The question here is the share of Sc replaced by Al at which YSc4N5 (Immm) attains a lattice parameter b of 4.5103 Å, within 0.0090 Å, and it is answered by calculations with PBEsol in VASP. Runs could be performed at 0, 25, 50, 75 and 100 % and at no other settings.

Starting at 100 %, the value obtained is 4.3933 Å. With the first run placed at the extreme end of the range and its result too low, the search could only move in one direction. 50 % was therefore tried next, giving 4.5142 Å. So 50 % is the answer, with a value of 4.5142 Å, found after two runs. For exactly 4.5103 Å, interpolation between the runs suggests about 51.6 %.